### On the choice of biaxial strain in the (0001) plane for a given band gap of MgZnSe2 (P3m1)

At what biaxial strain in the (0001) plane does MgZnSe2 (P3m1) attain a band gap of 2.48 eV, to within 0.01 eV? Calculations with HSE06 in VASP are used to answer this. Structural relaxation was carried out beforehand with a different method, PBE. Calculations are available only at the following settings: 0, +0.8, +1.6 and +2.4 %.

At 0 %, the initial calculation yields 2.62 eV.

The first run used the extreme setting, and the value it gave is too high. Only settings on one side of the range remain, so +0.8 % is tried next. It gives 2.58 eV.

A linear estimate from the last two runs places the target near +2.80 %. The closest setting available is +2.4 %, which yields 2.37 eV.

According to a linear estimate based on the last two runs, the target should be met at about +1.56 %. At +1.6 %, the nearest setting that can be used, the result is 2.47 eV.

With this result inside the tolerance, the search is complete after four runs.